The aim of this part of the work was to locate the strain along a shortest lattice vector under uniaxial stress for which the minimum direct gap of W3SeS5 (single layer) equals 1.721 eV within a tolerance of 0.006 eV. The calculations were carried out with PBE in CP2K 2026.2. Prior to these calculations, the crystal structures were relaxed with r2SCAN. Since runs are possible only at 0, +0.75, +1.5 and +2.25 %, the answer is restricted to these values.

The first calculation, at 0 %, gives 1.767 eV.

With the first run at the edge of the range giving too high a value, the search could continue in one direction only, and the run at +0.75 % then gave 1.725 eV.

The calculation at +0.75 % gives 1.725 eV, which satisfies the target of 1.721 eV. In total, two runs were needed.